**Finding a crystal with a set Debye temperature among crystals that contain manganese**

Target: a Debye temperature of 415.3 K, with a tolerance of 20.0 K. Candidates: 11 crystals that contain manganese. Each is calculated in turn with PET-OMat-S in UPET.

For each candidate, the mean nearest-neighbour distance from earlier calculations is listed here.

\begin{tabular}{lrr}
\hline
candidate & structure & mean nearest-neighbour distance (Å) \\
\hline
MnFe2CoNi8 & Pmm2 & 2.48 \\
MnFe2Co7 & P3m1 & 2.46 \\
MgMn6Al3As3 & P-6m2 & 2.56 \\
Mn3Fe2Ni4Pt3 & Pm & 2.55 \\
MgMn3Te4 & P-43m & 2.77 \\
MnCoB4 & Pmm2 & 1.87 \\
MnGa2Ir & P4/mmm & 2.64 \\
MnFe3Co2 & P-3m1 & 2.44 \\
MnFe2CoB4 & Pm & 1.97 \\
MnCoSb4 & P2/m & 2.58 \\
Ti2MnIr & P4/mmm & 2.61 \\
\hline
\end{tabular}

Among crystals that contain manganese, a larger mean nearest-neighbour distance has mostly gone with a lower Debye temperature in earlier results, and this guides which candidate we try.

The calculation for MnGa2Ir, our first candidate, gives a Debye temperature of 291.5 K. That's too low, so next is a crystal with a smaller mean nearest-neighbour distance: MnFe2CoNi8, at 2.48 Å. It gives 483.5 K. The linear estimate from the last two results points to a mean nearest-neighbour distance near 2.54 Å. The nearest remaining crystal is Mn3Fe2Ni4Pt3 (2.55 Å), which gives 421.0 K. The value is within the tolerance, so the search ends with this crystal after three runs.